At which pressure does the minimum direct gap of Sc2AlGaO6 (P-6m2) reach 4.11 eV, within 0.02 eV? Calculations with RPBE in VASP 6.6.1 can answer this. The structures themselves were not relaxed here. That was done before, with LDA. Runs were possible at a fixed set of settings only. These were 0, 4, 8, 12 and 16 GPa.

We start at 0 GPa. The result is 3.73 eV.

With 4 GPa, the value is 3.87 eV. This setting comes next because the first run, at one end of the range, gave a value that was too low. Only one side was left to try.

A linear estimate puts the target at roughly 10.9 GPa. We try 12 GPa, the nearest setting, and get 4.11 eV.

That meets the target of 4.11 eV, so the search is over.

The following table gathers the runs described above, in the order they were done.

| pressure (GPa) | minimum direct gap (eV) |
|---|---|
| 0 | 3.73 |
| 4 | 3.87 |
| 12 | 4.11 |